A worked example: strain along [0001] under uniaxial stress and the mean nearest-neighbour distance of Si3Ge (P3m1)

For Si3Ge (P3m1), we look for the strain along [0001] under uniaxial stress that gives a mean nearest-neighbour distance of 2.371 Å (within 0.001 Å). Calculations with r2SCAN in GPAW will tell us. Keep in mind that we cannot pick any setting we like. Runs exist for -1.5, -1, -0.5 and 0 % and nothing else.

First try: -1.5 %. This gives 2.361 Å. We are too low at the moment. Recall that stretching a crystal usually moves its atoms apart. This points us to -1 %, which gives 2.366 Å. Draw a straight line through the last two runs. It reaches the target at about -0.50 %. The nearest available setting is -0.5 %. It gives 2.370 Å. That meets the tolerance. No further runs are needed.